Among 12 crystals of four elements, find one with an effective hole mass of 0.5 mₑ to within 0.1 mₑ. Each candidate needs its own r2SCAN calculation in the unnamed code.

The table shows the minimum direct gap for every candidate, taken from earlier calculations.

| candidate | structure | minimum direct gap (eV) |
|---|---|---|
| La2Ag2Si3O10 | I4/mmm | 2.0 |
| Al2CuPSe2 | I-4m2 | 1.3 |
| Rb4CdAsP | R3m | 1.0 |
| MgGaInTe4 | I-4 | 1.8 |
| Cd5Hg2Te6Se | Imm2 | 0.5 |
| Mg8SiGe2Sn | I4/mmm | 0.4 |
| Zr2ZnPbS6 | Pmm2 | 2.1 |
| ZnSnAsP | I2_12_12_1 | 0.8 |
| LiInCo4Se8 | F-43m | 0.9 |
| LaGa2BiO6 | P-3m1 | 3.1 |
| Mg2ZnCdO4 | P4/mmm | 3.0 |
| AlGa2AsP2 | Imm2 | 2.2 |

Earlier results for crystals of four elements show a pattern. Those with a larger minimum direct gap mostly have a larger effective hole mass. This guides our choice.

First up is Rb4CdAsP, with a result of 2.1 mₑ.

The result is above the target. We move to Cd5Hg2Te6Se, with a smaller minimum direct gap of 0.5 eV. Its result is 0.1 mₑ.

A larger minimum direct gap should bring the value up. So we try LiInCo4Se8, at 0.9 eV. The result is 0.6 mₑ.

This is the crystal we were looking for.